For HfTa4C5 (Immm), I determine with MACE-MPA-0 calculations in MACE 0.3.16 the strain along [001] under uniaxial stress at which the density comes to 13.973 g/cm³ within 0.007 g/cm³. Only the settings -1, -0.5, 0, +0.5 and +1 % could be computed, so the answer has to be chosen from among them.

At 0 %, the first calculation yields 14.043 g/cm³. At this point my result was too high. It is known that stretching a crystal usually lowers its density, so the next setting I chose was +0.5 %, and it yielded 14.007 g/cm³. Drawing a straight line through the two most recent results, I place the target at about +0.97 %. The calculation at +1 %, the closest setting available, yields 13.973 g/cm³. This is close enough to 13.973 g/cm³ to meet the tolerance, and I stopped there.